Volume per atom across crystals of space group Cm: searching for a target value

Out of 11 crystals of space group Cm, the goal is one with a volume per atom of 14.84 Å³, within 0.60 Å³. Candidates are calculated one after another with PET-OMat-S in UPET 0.3.1.

Here are the candidates with their mean atomic mass, which is known beforehand.

<table>
<tr><th>candidate</th><th>mean atomic mass (u)</th></tr>
<tr><td>In5BP6</td><td>64.23</td></tr>
<tr><td>Y2In3BP6</td><td>59.91</td></tr>
<tr><td>Co7PtSiGe7</td><td>71.51</td></tr>
<tr><td>HfIn2GeO7</td><td>53.89</td></tr>
<tr><td>Mg3Zn3Cd2O8</td><td>38.87</td></tr>
<tr><td>Ga2In2AsP3</td><td>67.12</td></tr>
<tr><td>AlIn3As4</td><td>83.89</td></tr>
<tr><td>Si4Ge4Sn3Pb</td><td>80.52</td></tr>
<tr><td>Ir3TeSe5</td><td>122.12</td></tr>
<tr><td>Zn3CdHg2O6</td><td>67.14</td></tr>
<tr><td>SiGe5Sn6</td><td>91.96</td></tr>
</table>

A rule of thumb from earlier work on crystals of space group Cm: where the mean atomic mass is higher, the volume per atom is mostly larger. This guides the choice here. First up is AlIn3As4, with a volume per atom of 27.96 Å³. Too high. A lower mean atomic mass should help, so Mg3Zn3Cd2O8 is next, with a mean atomic mass of 38.87 u, and it gives 13.42 Å³. That is too low, so the next candidate should have a higher mean atomic mass: HfIn2GeO7, with 53.89 u. It gives 14.54 Å³. So this crystal is the one, found after three runs.